A substitution energy of 2.157 eV, to within 0.300 eV, is the aim of a search among 11 bismuth-doped crystals. Candidates are calculated one at a time with PET-OMat-S in UPET.

Values of the distance to the site's neighbours, obtained in earlier calculations, are given for each candidate in the following table.

```
candidate,crystal structure,defect,mean distance to neighbours (Å)
Sr2As,I4/mmm,"Bi-doped, cell of 30 atoms",3.5135
TiSnS4,Imma,"Bi-doped, cell of 36 atoms",2.7612
Si3Ge3N8,R-3m,"Bi-doped, cell of 28 atoms",2.1649
MgHfIn2O6,P-3m1,"Bi-doped, cell of 40 atoms",2.4332
Si3N4,P6_3/m,"Bi-doped, cell of 28 atoms",2.1254
Ta2NbN3,P-6,"Bi-doped, cell of 36 atoms",2.2846
TaWMoN3,R3,"Bi-doped, +0.75% biaxial strain in the (0001) plane, cell of 24 atoms",2.4520
Li5TiP3,C2/c,"Bi-doped, cell of 36 atoms",2.7383
Mg2Cd3Te3Se2,Cm,"Bi-doped, cell of 30 atoms",2.8417
Zr3SiO8,Cmmm,"Bi-doped, cell of 24 atoms",2.2579
Ti5Sn3,P6_3/mcm,"Bi-doped, cell of 32 atoms",2.9769
```

For bismuth-doped crystals, a larger distance to the site's neighbours has mostly been found together with a lower substitution energy. The next candidate is chosen on this basis. The first candidate is Bi-doped TaWMoN3, for which a substitution energy of 4.659 eV is obtained. The value lies above the target. The next candidate, Bi-doped Mg2Cd3Te3Se2, has a larger distance to the site's neighbours (2.8417 Å) and yields 1.881 eV. The crystal sought is thus found after two runs.